Which of 11 crystals of four elements has a band gap of 5.26 eV, within 0.20 eV? The band gap is calculated for one candidate at a time, with TASK in GPAW. The structures were relaxed beforehand with PBEsol, a different method. Known beforehand is the mean atomic mass of each candidate:

| candidate | mean atomic mass (u) |
|---|---|
| KLiMgTe2 (I-4m2) | 65.11 |
| BeCd2SeS2 (Imm2) | 62.82 |
| Sr2ZrHfO6 (P4/mmm) | 54.09 |
| Cd2WMoO8 (P2) | 52.72 |
| Zr2HfTiO8 (I-42m) | 44.73 |
| Ga4SbAsP2 (Cm) | 67.19 |
| K2TaNbO6 (P4/mmm) | 44.80 |
| CdSnSeS (R3m) | 85.54 |
| NaLi2CuO2 (I4mm) | 22.07 |
| Sc2AsPO8 (I-4m2) | 26.98 |
| Cd2Hg2SeS3 (P3m1) | 100.14 |

Among crystals of four elements, a higher mean atomic mass mostly goes with a smaller band gap. Earlier results show this. We use it to pick the next candidate.

The first candidate is CdSnSeS. Its band gap comes out at 0.52 eV. That is too low. So a crystal with a lower mean atomic mass comes next: Sc2AsPO8, whose mean atomic mass is 26.98 u. It gives 5.47 eV. That is too high. So a crystal with a higher mean atomic mass comes next: Zr2HfTiO8, whose mean atomic mass is 44.73 u. It gives 4.32 eV. The search ends here without a match. From the results so far and the rule behind the search, the wanted crystal should have a mean atomic mass between 26.98 u and 44.73 u. None of the untried candidates falls in that range. The closest result came from Sc2AsPO8, at 5.47 eV.